## Which of the crystals that contain selenium has the wanted Fermi velocity

Which of 11 crystals that contain selenium has a Fermi velocity of 5.209 ×10⁵ m/s, within 0.100 ×10⁵ m/s? To find out, I calculated the Fermi velocity with r2SCAN in GPAW for one candidate after another. I took the crystal structures as relaxed with rev-vdW-DF2 and did not relax them again.

I already had the mean atomic mass of each candidate. The list follows.

```
candidate,structure,mean atomic mass (u)
Ni2SeS,P4mm,57.1
NiSe,P4/nmm,68.8
Hg2SeS,Amm2,128.1
PtTeSe,P3m1,133.9
Co2SeS,P4mm,57.2
NiSe,NiAs type,68.8
Fe2SeS,P4mm,55.7
CrTeSe,P3m1,86.2
MnFeSe2,P-4m2,67.2
PtSe2,CdI2 type,117.7
FeNiSe2,P-4m2,68.1
```

The choice of candidates follows earlier results for crystals that contain selenium: there, those whose mean atomic mass is higher mostly have a Fermi velocity that is higher as well.

I started with NiSe (NiAs type), whose Fermi velocity came out as 4.078 ×10⁵ m/s.

Since the result was too low, the next candidate needed a higher mean atomic mass. I chose PtSe2, with 117.7 u, and got 4.071 ×10⁵ m/s.

The result for PtSe2 moved away from the target, against the rule of thumb, so the mean atomic mass is not all that counts here. I carried on with the search regardless. Since the result was too low, the next candidate needed a higher mean atomic mass. I chose PtTeSe, with 133.9 u, and got 5.186 ×10⁵ m/s.

The value is close enough to 5.209 ×10⁵ m/s, so this crystal is the one I wanted, found after three runs.